At which strain along [001] under uniaxial stress does the mean nearest-neighbour distance of ZnCu2GeTe4 (I-42m) reach 2.577 Å, within 0.001 Å? Calculations with r2SCAN in the unnamed plane-wave code answer this question. At present, runs can be set up at -1.5, 0, +1.5 and +3 % only.

Starting at 0 %, the calculation yields 2.580 Å.

Because stretching a crystal usually moves its atoms apart, a value that is too high calls for a move toward -1.5 %. The run there gives 2.577 Å.

That is close enough to 2.577 Å, so the search stops after two runs.